Which of 10 crystals of space group Immm that contain boron has a density of 6.06 g/cm³, within 0.20 g/cm³? The density is calculated with PET-MAD-S 1.6 in UPET, one candidate at a time.

The candidates and their known mean atomic masses:

```
candidate  mean atomic mass (u)
WB4                          45
Sc2InB2N5                    30
Co2MoB4                      37
MgTiB4                       19
NbVB4                        31
Ta3B4                        84
MoB4                         28
ZrHfB4                       52
Cr3B4                        28
Al2BN3                       18
```

Guide for crystals of space group Immm that contain boron, from earlier results: a higher mean atomic mass mostly comes with a higher density. Calculated first, Sc2InB2N5 has a density of 4.89 g/cm³. Too low, so next is Co2MoB4, with its higher mean atomic mass (37 u). It comes out at 7.58 g/cm³. A linear estimate gives a mean atomic mass of about 33 u. The closest remaining candidate is NbVB4, at 31 u, with 6.04 g/cm³. This is the crystal that was sought, and the search ends.